The biaxial strain in the (010) plane required for a target mean nearest-neighbour distance of WMoSi2Ge2 (C2/m)

The task is to find the biaxial strain in the (010) plane at which WMoSi2Ge2 (C2/m) has a mean nearest-neighbour distance of 2.639 Å, within 0.003 Å, using PET-OMAD-S in UPET. Calculations are available only at the following settings: -1.5, -0.75, 0, +0.75 and +1.5 %.

A first run is made at 0 %. It gives 2.628 Å. The value so far is too low. Since stretching a crystal usually moves its atoms apart, the next run uses +1.5 %, which gives 2.651 Å.

A straight line through the two latest runs gives about +0.72 %. Rounded to the nearest setting, +0.75 %, the run yields 2.640 Å. The value falls inside the tolerance around the target, 2.639 Å, and the search ends.